Searching crystals that contain selenium for a given band gap

We search 11 crystals that contain selenium for a band gap of 1.4 eV, within 0.1 eV. The calculations use GLLB-SC in GPAW. One candidate is done at a time. A relaxation with r2SCAN+D3(BJ) preceded these calculations. Candidates and their known mean atomic mass:

```
candidate	structure	mean atomic mass (u)
W2SeS3	P2/m	90.5
InSbTe2Se	R3m	114.2
W2TeSeS2	P3m1	106.4
HgPbSe2	R3m	141.4
GaSe	P6_3mc	74.3
HfSn2SeS5	Cm	72.8
Hg3AsSe3SI	P6_3mc	119.2
WMoTe2Se2	P-6m2	115.5
Cd2AsPSe6	R3	80.5
Se3Cl2	P2_1/c	61.6
Ga2SeS	P-3m1	62.6
```

The choice rests on earlier results for crystals that contain selenium. In these, the band gap mostly falls as the mean atomic mass rises.

First candidate: Se3Cl2, giving 2.6 eV. The result is above the target. So the next pick is W2TeSeS2, with a higher mean atomic mass of 106.4 u. It gives 1.0 eV. By a linear estimate the target lies at a mean atomic mass near 95.2 u. Among those left, W2SeS3 is closest (90.5 u). Its result: 1.4 eV. W2SeS3 gives 1.4 eV. This meets the target of 1.4 eV. The search took three runs.